This search looked for the biaxial strain in the (001) plane that brought the volume per atom of AgF (CsCl type) to 13.092 Å³, with a tolerance of 0.020 Å³, using PBEsol in VASP. Calculations could be carried out only at -2, -1, 0, +1 and +2 %.

The search began at 0 %, which gave 12.873 Å³. Because stretching a crystal usually gives it more volume, a result that was too low indicated which side to search next. The workflow ran +1 % and obtained 12.974 Å³. A straight line through the last two runs reached the target at about +2.2 %. The nearest setting available was +2 %, which gave 13.089 Å³. The tolerance was met at this point, and the search ended.